# Screening of crystals of space group P-6m2 that contain oxygen by Debye temperature

Target: Debye temperature of 315.3 K, within 10.0 K, among 11 crystals of space group P-6m2 that contain oxygen. Method MACE-MPA-0, program MACE, one candidate per run. The mean atomic mass, already known, is listed for each candidate:

```
candidate,mean atomic mass (u)
La2InBiO6,69.8
LuSc2AlO6,38.8
CsCa4AsO3,46.2
In2CdGeO6,51.1
ScAlIn2O6,39.8
RbCa4AsO3,41.0
Ga2InCuO4,47.7
MgIn2GeO6,42.3
YGaIn2O6,48.4
YSc2AlO6,30.2
La2FeBiO6,63.9
```

In earlier results for crystals of space group P-6m2 that contain oxygen, the Debye temperature is mostly lower where the mean atomic mass is higher. This was taken as a guide for the search among crystals of space group P-6m2 that contain oxygen.

1. For LuSc2AlO6, taken first, the Debye temperature is found to be 508.6 K.
2. Above target, hence a candidate with a higher mean atomic mass: La2FeBiO6 (mean atomic mass 63.9 u) gives 326.4 K.
3. From a straight line through the latest two points, a mean atomic mass of about 65.4 u is expected. La2InBiO6 (69.8 u) is calculated next: 315.6 K.

This crystal is the one sought, and the search ends here.